Search over the biaxial strain in the (0001) plane for a target density of Sc4Ga2PtIr (R-3m)

The aim of this part was to find the biaxial strain in the (0001) plane at which the density of Sc4Ga2PtIr (R-3m) reached 8.57 g/cm³, within 0.02 g/cm³. To answer this, calculations were run with PBEsol in Quantum ESPRESSO. Runs were possible only at the settings -1.6, -0.8, 0, +0.8 and +1.6 %, so the calculations were limited to these values.

At -0.8 %, the first calculation gave 8.49 g/cm³. At this point the value was too low. From physics, stretching a crystal usually lowers its density. Following this, -1.6 % was run next and gave 8.56 g/cm³. This met the target of 8.57 g/cm³ within the tolerance, so the search was complete.